The target is a band gap of 3.62 eV for La2O3 (P-3m1), within 0.01 eV. We calculate with PBEsol in FLEUR to locate the strain along [0001] under uniaxial stress that gives it. Runs are available at -3.6, -2.4, -1.2 and 0 % and at no other setting.

The search begins at -2.4 %, which gives 3.67 eV. Since the value exceeds the target and one run gives no direction, we add a run at 0 %. It returns 3.77 eV.

The linear estimate from the last two runs points to about -3.6 %, so we run at -3.6 %, the closest available setting. It yields 3.62 eV. The value is close enough to the target, so the search concludes after three runs.